Using MACE-MPA-0 in MACE 0.3.16, we search for the share of Ge replaced by C that brings the lattice parameter c of Si5Ge3Sn2 (Cm) to 9.588 Å, accepting any result within 0.060 Å. The available settings are 0, 33.3, 66.7 and 100 %, and any answer must come from this list.

A first run at 66.7 % yields 9.111 Å. The value is below the target. With only one point we cannot yet see the direction, so the next run was at 100 %, giving 8.837 Å. The last two runs define a straight line that crosses the target at about 9 %. At 0 %, the closest setting we can use, the result is 9.992 Å. A straight line through the last two runs reaches the target at about 35 %. The nearest setting available is 33.3 %, and it gives 9.609 Å. The value is within the tolerance, and we stopped the search at this point, after four runs in total.